Problem: which of 10 crystals of space group Immm has a Fermi velocity of 5.313 ×10⁵ m/s, within 0.100 ×10⁵ m/s? The Fermi velocity is calculated with PBEsol in ABINIT 10.8.3, one candidate at a time.

For each candidate, the mean atomic mass is already available:

| candidate | mean atomic mass (u) |
|---|---|
| HfTaSi2 | 103.90 |
| InBi | 161.90 |
| ZrTaSi2 | 82.09 |
| TaVSi2 | 72.02 |
| TaPd2 | 131.26 |
| TaNbSi2 | 82.51 |
| TiTaSi2 | 71.25 |
| TiVSi2 | 38.74 |
| NbVSi2 | 50.00 |
| ZrVSi2 | 49.58 |

Earlier results for crystals of space group Immm show that those with a higher mean atomic mass mostly have a higher Fermi velocity. This guides the choice of the next candidate.

The first candidate is TiVSi2. Its Fermi velocity comes out at 4.122 ×10⁵ m/s. Too low. Next is a crystal with a higher mean atomic mass, namely NbVSi2 (50.00 u), which gives 5.348 ×10⁵ m/s. This crystal meets the target 5.313 ×10⁵ m/s within the tolerance, so it is the one sought. The search ends after two runs.